There are 13 sulfur-doped crystals to choose from. We want one whose substitution energy is −0.96 eV, to within 0.20 eV. The substitution energy is calculated for each candidate in turn, with VASP at the r2SCAN level.

Earlier calculations give the change in volume per atom of each candidate. The table below lists them.

\begin{tabular}{lrrr}
\hline
candidate & crystal structure & defect & change in volume (\%) \\
\hline
SiGe & P3m1 & S-doped, cell of 24 atoms & 0.2 \\
Y2PCl3 & P4/mmm & S-doped, cell of 24 atoms & -0.7 \\
SrTiO3 & I4/mcm & S-doped, cell of 40 atoms & 3.3 \\
GaIn2Te3 & P-3m1 & S-doped, cell of 24 atoms & -2.4 \\
Al3InSb2AsP & Pmm2 & S-doped, cell of 32 atoms & -0.3 \\
Si3Bi2O9 & P6\_3/m & S-doped, cell of 28 atoms & 5.9 \\
Sc3Al2N5 & R-3m & S-doped, cell of 40 atoms & 2.9 \\
Hf2Ti2CN3 & P4/mmm & S-doped, cell of 32 atoms & 3.0 \\
InAs & rock salt & S-doped, cell of 32 atoms & -0.4 \\
Zn4TeSe3 & P-43m & S-doped, cell of 32 atoms & -2.5 \\
Tl5Te3 & I4/mcm & S-doped, cell of 32 atoms & 0.0 \\
Si3Sn3N8 & P-6 & S-doped, cell of 28 atoms & 6.5 \\
AlIn2Sb2As & P3m1 & S-doped, cell of 24 atoms & -1.7 \\
\hline
\end{tabular}

In earlier results for sulfur-doped crystals, candidates whose change in volume per atom is larger mostly have a substitution energy that is higher. We rely on this when choosing.

We start with S-doped Sc3Al2N5. The result is 2.36 eV.

Too high. We move to a smaller change in volume per atom and try S-doped GaIn2Te3 (−2.4 %). The result is −0.04 eV.

Since the value is too high, we look for a smaller change in volume per atom. S-doped Zn4TeSe3 has −2.5 %. It gives −0.93 eV.

This is the crystal the search was after. It took three runs to find it.